Setting biaxial strain in the (0001) plane to obtain a target in-plane stress for Hg2SeS (P3m1)

The aim was to find the biaxial strain in the (0001) plane at which the in-plane stress of Hg2SeS (P3m1) reached −1.896 GPa, within 0.200 GPa. Calculations with PBE in ABINIT were used to answer this. Runs were possible only at the following settings: -2.4, -1.2, +1.2 and +2.4 %.

Starting at +1.2 %, the calculated value was 0.948 GPa. Because more stretching needs more tensile stress, a result that was too high indicated which side to search next. The workflow ran −2.4 % and obtained −1.940 GPa. This was within the tolerance of the target, and the search ended after two runs.